The task here is to find, among 15 crystals of space group C2/m, a crystal whose band gap is 1.34 eV within 0.20 eV. Each candidate is calculated in turn with PBEsol in the unnamed plane-wave code.

Earlier calculations provide the shortest interatomic distance of every candidate. These values are collected in the following table.

```
candidate,shortest distance (Å)
Bi,3.224
Nb2O5,1.783
NaAuO2,2.009
AlCu,2.376
WP2,2.188
GeAs,2.452
Ga2O3,1.839
SiAs,2.332
Ba2LaNbO6,2.000
TaAlO4,1.809
BaBiO3,2.135
NaRhS2O8,1.446
TiO,1.971
Sc2Si2O7,1.619
As2Se3,2.449
```

The search is guided by a trend seen in earlier results for crystals of space group C2/m, namely that those with a larger shortest interatomic distance mostly have a smaller band gap.

Starting with AlCu, we obtain a band gap of 0.00 eV.

Since the value is too low, we choose Ba2LaNbO6, which has a smaller shortest interatomic distance of 2.000 Å. The calculation yields 3.13 eV.

Drawing a straight line through the last two results, we expect the target near a shortest interatomic distance of 2.215 Å. The closest remaining candidate is WP2 (2.188 Å), which yields 0.00 eV.

The linear estimate from the last two results is a shortest interatomic distance of about 2.108 Å. Among the remaining crystals, BaBiO3, with 2.135 Å, is nearest, and its value is 0.00 eV.

To raise the value, the next candidate is NaAuO2, with a smaller shortest interatomic distance, namely 2.009 Å. Its result is 1.23 eV.

This value lies within the tolerance of the target, so this crystal is the one we were looking for.